# Locating the thickness of a film with (11-20) faces at which ZrMoN2 (P-6m2) attains a prescribed mean nearest-neighbour distance

Calculations with PBEsol in Quantum ESPRESSO 7.5 are used to determine the thickness of a film with (11-20) faces at which ZrMoN2 (P-6m2) attains a mean nearest-neighbour distance of 2.0934 Å, to within 0.0020 Å. It should be kept in mind that the available settings are restricted to 4.5, 6, 7.5 and 8.9 Å, and no calculation can be performed between or beyond them.

A first calculation at 4.5 Å yields 2.0405 Å.

Since the first run used a boundary setting and fell short of the target, there was no choice about the direction in which to proceed. The following run, with 7.5 Å, gave 2.0946 Å. The result falls within the tolerance of the target, and the search is complete after two runs.